# Screening crystals that contain bismuth for a prescribed mean nearest-neighbour distance

The question to be answered is which of 10 crystals that contain bismuth has a mean nearest-neighbour distance of 1.9391 Å, within 0.0400 Å. The mean nearest-neighbour distance is calculated for one candidate at a time with r2SCAN+rVV10 in VASP 6.6.1. For all candidates, the mean atomic mass is known in advance. The values are as follows.

| candidate | structure | mean atomic mass (u) |
|---|---|---|
| NbSn2BiO6 | R3 | 63.53 |
| Ni2Bi2Se3S3 | R3 | 86.84 |
| GeBi4Te6S | P-3m1 | 142.18 |
| BiI3 | P-31m | 147.42 |
| AlBiO3 | R3c | 56.79 |
| TaSn2BiO6 | Pmm2 | 72.33 |
| SnBiSbTe4 | R3m | 137.12 |
| InBi2 | P6/mmm | 177.59 |
| CoBiS3 | C2/m | 72.82 |
| ScGeBi3Te7 | P3m1 | 136.48 |

Among crystals that contain bismuth, a higher mean atomic mass has mostly been found to go with a larger mean nearest-neighbour distance. The choice of candidates is guided accordingly.

The search is begun with Ni2Bi2Se3S3, for which 2.4204 Å is obtained. A value above the target calls for a crystal with a lower mean atomic mass. The choice falls on AlBiO3 (56.79 u), which yields 1.9621 Å. The search is concluded here, as this crystal gives the required value.